## Search for the pressure that gives Cd3HgTe4 (P-43m) a target lattice parameter a

For Cd3HgTe4 (P-43m), the pressure is varied until the lattice parameter a equals 6.28 Å within 0.01 Å. All runs use LDA in VASP. Calculations are possible at 0, 2, 4 and 8 GPa and at no other setting.

A first run at 0 GPa gives 6.43 Å.

The value so far is too high. Since pressure usually shortens the lattice parameters, 4 GPa was run next. It gave 6.28 Å. With this, the target of 6.28 Å is matched within the tolerance. The search ends here.